The question is this. At which biaxial strain in the (110) plane does the density of Ni4N (Pm-3m) reach 7.98 g/cm³, within 0.01 g/cm³? Calculations with PBE in SIESTA will answer it. The choice of setting is limited. A run can be made at -1, -0.5, 0, +0.5 and +1 % only.

We begin at 0 %. The result is 7.90 g/cm³.

The current value is too low. We recall that stretching a crystal usually lowers its density. This points to -1 % as the next setting, and the calculation gives 7.98 g/cm³. This lies within the tolerance of the target, so the search ends.